## Searching crystals that contain oxygen for a chosen band gap

We have 10 crystals that contain oxygen and want one with a band gap of 2.85 eV, within 0.20 eV. The band gap is calculated for one candidate at a time, with PBE+D3(BJ) using Quantum ESPRESSO 7.5. For each candidate, the mean nearest-neighbour distance is known from earlier calculations:

| candidate | mean nearest-neighbour distance (Å) |
|---|---|
| HgO (rock salt) | 2.44 |
| SiO2 (Fd-3m) | 1.61 |
| InBiO2 (P4mm) | 2.27 |
| SrO2 (I4/mmm) | 1.87 |
| AlGa3Ag4Se4O4 (R3m) | 2.36 |
| CaH2O2 (P-3m1) | 1.26 |
| Mg4SO3 (Pm-3m) | 2.26 |
| PbO (Pbcm) | 2.26 |
| MgGeO2 (P4mm) | 2.00 |
| Sb2AsPO8 (Pm) | 1.69 |

The choice is guided by earlier results for crystals that contain oxygen. In these, a larger mean nearest-neighbour distance mostly comes with a smaller band gap.

1. Our first choice is InBiO2, and its band gap turns out to be 0.00 eV.
2. Below the target: a smaller mean nearest-neighbour distance is needed, and Sb2AsPO8, at 1.69 Å, gives 3.15 eV.
3. A straight line through the last two results puts the target at a mean nearest-neighbour distance of about 1.75 Å. Of the remaining candidates, SrO2 comes nearest, with 1.87 Å, and gives 2.98 eV.

With this result the search ends: this crystal is the one that was looked for.